## Tuning the ionisation energy of Ge (diamond) through the thickness of a hydrogen-capped film with (001) faces

The aim of this part of the work was to locate the thickness of a hydrogen-capped film with (001) faces for which the ionisation energy of Ge (diamond) equals 5.19 eV within a tolerance of 0.02 eV. The calculations were carried out with MS2 in GPAW. The structures entering the calculations were taken from an earlier relaxation with PBEsol. Since runs are possible only at 5.7, 7.1, 8.5 and 9.9 Å, the answer is restricted to these values.

Starting at 5.7 Å, we obtain 5.33 eV. With the first run at the edge of the range giving too high a value, the search could continue in one direction only, and the run at 7.1 Å then gave 5.18 eV. The result is thus within the tolerance, and the search concluded after two runs in total.